To find the biaxial strain in the (010) plane that brings the minimum direct gap of V2CdO6 (C2/m) to 2.321 eV (within 0.009 eV), I ran a series of AM05 calculations in SIESTA. For this I'm restricted to runs at 0, +1, +2 and +3 %.

At +1 % the first calculation gives 2.301 eV. The value is below the target, and with a single point I can't tell the direction, so I tried +3 % next, which gives 2.403 eV. The results at +1 % and +3 % are on either side of the target, so I picked +2 % in between and got 2.344 eV. The target of 2.321 eV lies between the results for +1 % and +2 %, which are neighbouring settings, but neither result is within the tolerance. The closer one is +1 %, with 2.301 eV. A straight line between the two results reaches the target at about +1.5 %.